The aim was a Fermi velocity of 7.656 ×10⁵ m/s for ZrTiN2 (P4/mmm), to within 0.008 ×10⁵ m/s, by adjusting the strain along [001] under uniaxial stress. The calculations used LDA in CP2K. The geometries used here come from an earlier relaxation with PBEsol. It should be said that the calculations are restricted to -1.5, -1, -0.5 and 0 %.

At 0 %, the calculation gives 7.591 ×10⁵ m/s. With the first run at the end of the available range giving a value that is too low, all remaining settings lie on one side of it. Of these, -0.5 % is tried next and gives 7.651 ×10⁵ m/s. With the result inside the tolerance, the search stops at this point.